## GaCuSeS (Cc) with the pressure varied to match a required lattice parameter b

For GaCuSeS (Cc), the question was which pressure would bring the lattice parameter b to 7.710 Å, within 0.010 Å. Runs with PBEsol in GPAW were made to settle it. The available settings were 0, 2, 4 and 8 GPa, and no calculations were made between or beyond them.

We began at 8 GPa and obtained 7.497 Å. At this stage the value was too low. It is known that pressure usually shortens the lattice parameters. The search therefore continued with 4 GPa, and the result was 7.591 Å. From the last two runs, a linear estimate put the target at about −1.1 GPa. The nearest setting we could use was 0 GPa. It gave 7.707 Å. The result was close enough to 7.710 Å, within the tolerance, and the search stopped here.